Which of the crystals that contain oxygen has the volume per atom we want

To find, among 11 crystals that contain oxygen, the one with a volume per atom of 10.7 Å³, within 0.1 Å³, I calculated the candidates one by one using PET-OMat-S in UPET 0.3.1. The mean atomic mass was known beforehand for all candidates, and I have listed it in the table below.

<table>
<tr><th>candidate</th><th>structure</th><th>mean atomic mass (u)</th></tr>
<tr><td>InNiO3</td><td>P4mm</td><td>44.3</td></tr>
<tr><td>Li2Ta3MnO8</td><td>R3m</td><td>52.8</td></tr>
<tr><td>Li8PbO6</td><td>R-3</td><td>23.9</td></tr>
<tr><td>MnFeO2</td><td>I4_1/amd</td><td>35.7</td></tr>
<tr><td>CdCo4O5</td><td>I-4m2</td><td>42.8</td></tr>
<tr><td>SiCO4</td><td>P6_3</td><td>17.3</td></tr>
<tr><td>Li8SnO6</td><td>R-3</td><td>18.0</td></tr>
<tr><td>TiTaNb2O8</td><td>Pmmm</td><td>45.2</td></tr>
<tr><td>ZrTiO4</td><td>I4_1/a</td><td>33.8</td></tr>
<tr><td>NaRhO2</td><td>Fd-3m</td><td>39.5</td></tr>
<tr><td>La2LuScO6</td><td>Pm</td><td>59.4</td></tr>
</table>

Among crystals that contain oxygen, a higher mean atomic mass has mostly gone with a larger volume per atom in earlier results, which helped decide which candidate to try.

The first candidate was InNiO3, with a volume per atom of 12.1 Å³.

Being too high, the result pointed to a crystal with a lower mean atomic mass. That was MnFeO2, at 35.7 u, with a result of 11.1 Å³.

From a straight line through the last two results I estimated a mean atomic mass of about 32.3 u, and ZrTiO4, at 33.8 u, was the closest one still untried. Its result was 11.0 Å³.

This was too high, which called for a lower mean atomic mass. I chose Li8SnO6 at 18.0 u, and the result was 9.0 Å³.

The value fell short, so I went on to Li8PbO6, whose mean atomic mass of 23.9 u is higher. It came out at 9.5 Å³.

The short answer is that we did not find it. Everything we have computed points to a mean atomic mass between 23.9 u and 33.8 u, and the rule guiding the search says the same, yet no remaining candidate sits in that interval. Across all five runs, the result that came closest was that of ZrTiO4, with 11.0 Å³.